ZrS2 (R-3m): minimum direct gap as controlled by biaxial strain in the (0001) plane

Target: a minimum direct gap of 1.96 eV ± 0.01 eV for ZrS2 (R-3m). The setting varied is biaxial strain in the (0001) plane, and each run is an MS0 calculation in VASP. Geometry relaxation was done separately with r2SCAN+D3(BJ), and the resulting structures were used as they stood. The available settings are limited to -1, -0.5, 0, +0.5 and +1 %.

Starting at 0 %, the value obtained is 1.89 eV. The result is under the target, but one run alone gives no direction. At +1 %, the value is 1.82 eV. From a linear estimate the target should lie at roughly -1.00 %. The run is made at -1 %, the closest available setting, and returns 1.96 eV. This meets the target within the tolerance, and the search finished after three runs.